# A screen of crystals that contain gallium for a given mean nearest-neighbour distance

Here we have 9 crystals that contain gallium. We want one whose mean nearest-neighbour distance is 2.2107 Å, give or take 0.0200 Å. The runs use vdW-DF-C09 in SIESTA, one candidate at a time.

For each candidate we already know the mean atomic mass:

| candidate | structure | mean atomic mass (u) |
|---|---|---|
| AlGaO3 | Cm | 29 |
| KGaO2 | R-3m | 35 |
| Ga2InAs3 | P3m1 | 80 |
| GaIn4Sb5 | I-4 | 114 |
| GaHgSe2 | R-3m | 107 |
| Ga2In2AsP3 | R3m | 67 |
| AgGaS2 | I-42d | 60 |
| Ga2InAs3 | R3 | 80 |
| Ga6AsP5 | P3m1 | 54 |

The mean atomic mass helps us here. In earlier results for crystals that contain gallium, crystals with a higher mean atomic mass mostly also had a larger mean nearest-neighbour distance.

1. The first candidate is GaHgSe2. Its mean nearest-neighbour distance comes out as 2.7600 Å.
2. This is too high. So we pick a crystal with a lower mean atomic mass: Ga6AsP5, with 54 u. It gives 2.3875 Å.
3. Linear estimate puts the mean atomic mass at about 29 u, so AlGaO3 (29 u) is next. It gives 1.8394 Å.
4. This lies below the target. So we move to a higher mean atomic mass. KGaO2 has 35 u and gives 2.2017 Å.

This crystal meets the target of 2.2107 Å. The search ends after four runs.